### Search over pressure for a target mean nearest-neighbour distance of ScAlGaInAs4 (Pm)

The task is to find the pressure at which the mean nearest-neighbour distance of ScAlGaInAs4 (Pm) reaches 2.497 Å, within 0.001 Å. This is determined by calculations with PET-OMAD-S in UPET. Runs are limited to 0, 0.5, 1 and 2 GPa.

At 2 GPa, the calculated value is 2.478 Å. Given that the present value is too low and that pressure usually brings the atoms closer together, the appropriate next setting is 1 GPa. It gives 2.491 Å. The linear estimate is 0.54 GPa. The next run is therefore at 0.5 GPa, and it gives 2.497 Å. This meets the target of 2.497 Å within the tolerance, and the search stops here.